Which of 10 crystals that contain scandium has a longitudinal speed of sound of 5.758 km/s, within 0.200 km/s? We calculate the longitudinal speed of sound for one candidate at a time with vdW-DF-cx in SIESTA.

For every candidate we already know the mean atomic mass, given in the following table.

```
candidate,mean atomic mass (u)
Sc2AlGaN4 (P4/mmm),30.3
Sc2GaInSe6 (R3),74.8
ScPdP (half-Heusler),60.8
ScInN2 (R-3m),46.9
ScGa3 (Cu3Au type),63.5
ScAl3 (Cu3Au type),31.5
ScIn3 (Cu3Au type),97.4
CuScO2 (R-3m),35.1
Sc2GaInS6 (R3),46.7
Sc2AlInN4 (P4/mmm),36.0
```

For crystals that contain scandium, earlier results suggest that the longitudinal speed of sound is mostly lower where the mean atomic mass is higher. We let this guide the search. For the first candidate, ScInN2, the calculation gives 7.219 km/s. The value is too high. ScPdP has a higher mean atomic mass, namely 60.8 u, so it comes next, giving 5.680 km/s. This is the crystal we were looking for, and the search ends here.